**How the volume per atom of CsKPtF6 (F-43m) depends on strain along [111] under uniaxial stress: status of the search**

For CsKPtF6 (F-43m), I want to know at which strain along [111] under uniaxial stress the volume per atom equals 18.317 Å³ to within 0.010 Å³. I run VASP 6.6.1 with PBEsol at a series of settings to find out. My runs are restricted to 0, +1, +2 and +3 %.

My first calculation was at +1 %. The result is 18.382 Å³. The value so far was too high. Since stretching a crystal usually gives it more volume, I moved to 0 %, on the side this points to, and obtained 18.323 Å³. This is within the tolerance, so I stopped the search after two runs.